The volume per atom of LaIrSi3 (I4mm) depends on the biaxial strain in the (001) plane. Using r2SCAN in VASP 6.6.1, we search for the setting that brings it to 17.667 Å³, within 0.040 Å³. Calculations can be carried out only at the following settings: -3, -2, -1 and 0 %.

At 0 %, the calculation yields 18.151 Å³. Because the current value is too high and stretching a crystal usually gives it more volume, the setting is moved accordingly. The run at -1 % gives 17.916 Å³. A straight line through the last two runs reaches the target at about -2.1 %. The nearest available setting is -2 %, which gives 17.683 Å³. The target of 17.667 Å³ is reached at -2 %, with 17.683 Å³, after three runs in total.

The following table records each of the preceding runs, arranged in the order in which they were made.

| strain (%) | volume per atom (Å³) |
|---|---|
| 0 | 18.151 |
| -1 | 17.916 |
| -2 | 17.683 |